This search concerned the strain along [110] under uniaxial stress needed for ScAl3N4 (Pm-3m) to reach a minimum optical phonon frequency of 229.14 cm⁻¹, within 2.00 cm⁻¹. The minimum optical phonon frequency was calculated with PET-MAD-S 1.6, using UPET. Runs were possible at 0, +1, +2 and +3 % and at no intermediate or further settings.

At 0 %, the first run gave 275.49 cm⁻¹. At the outermost setting the value was too high. This left the settings on one side only, and of these +1 % was taken next. It gave 265.42 cm⁻¹. The last step had gone the right way but not far enough, so the next run was made further on, at +2 %. It gave 252.61 cm⁻¹. A linear estimate from the last two runs put the target at about +3.8 %, so the next run was made at the nearest available setting, +3 %. It gave 230.29 cm⁻¹. That value was close enough to 229.14 cm⁻¹, and no further runs were made. In total the search took four runs.